At what biaxial strain in the (001) plane does the in-plane stress of HfTiO4 (Pnc2) reach 4.529 GPa, to within 0.800 GPa? This question is addressed here by calculations with PBEsol in SIESTA. The set of settings at which calculations were possible is limited to -2.4, -1.2, +1.2 and +2.4 %.

The first calculation, at -1.2 %, gives -4.186 GPa. Given that the present result is too low, and given that more stretching needs more tensile stress, the appropriate next setting is +1.2 %. It gives 4.314 GPa. This value meets the target of 4.529 GPa within the tolerance, so no further runs are required.